A search was made for the biaxial strain in the (010) plane at which the density of TaVNi6 (Pmm2) equals 10.30 g/cm³ to within 0.03 g/cm³, using r2SCAN as implemented in VASP 6.6.1. Calculations are available only at 0, +1.2, +2.4 and +3.6 %, so the search is confined to these settings.

The value obtained at +1.2 %, the starting point, is 10.40 g/cm³.

Because stretching a crystal usually lowers its density, a result that is too high points to the side of the range where +2.4 % lies, and the run at that setting gave 10.24 g/cm³.

No available setting meets the target of 10.30 g/cm³ within the tolerance. It falls between the results of the adjacent settings +1.2 % and +2.4 %, of which +2.4 % comes closest with 10.24 g/cm³. Linear interpolation between them places the target at roughly +1.9 %.